The mean nearest-neighbour distance of LaTiO3 (P-3m1) should come to 2.1688 Å, within 0.0020 Å. Calculations in VASP 6.6.1 with PBE show at which pressure this happens. Runs are possible only at 0, 2.5, 5 and 10 GPa.

At 0 GPa, the first result is 2.1807 Å. Because pressure usually brings the atoms closer together, a value that is too high calls for a step toward 2.5 GPa. That run yields 2.1721 Å.

The direction is right, but the step is too short. At 10 GPa, the value becomes 2.1490 Å. The target falls between the values at 2.5 GPa and 10 GPa. A run at 5 GPa, which lies between them, gives 2.1640 Å. The search ends without a match. The target of 2.1688 Å lies between the results for 2.5 GPa and 5 GPa, two neighbouring settings, yet both miss by more than the tolerance. 2.5 GPa comes closest and gives 2.1721 Å. Linear interpolation puts the target at about 3.5 GPa.